The question is at which biaxial strain in the (001) plane the density of Ba3Ti2O7 (Fmm2) reaches 5.964 g/cm³, within 0.010 g/cm³. We answer it with PET-MAD-S 1.6 calculations in UPET. The available runs are at -1, 0, +1 and +2 % only.

Starting from +2 %, we obtain 5.777 g/cm³. The value so far is too low. Since stretching a crystal usually lowers its density, the next setting to try is +1 %, and it gives 5.871 g/cm³. A linear estimate through the last two runs points to about 0.0 %. We run the nearest setting, 0 %, and obtain 5.965 g/cm³. That is inside the tolerance. No further runs are needed.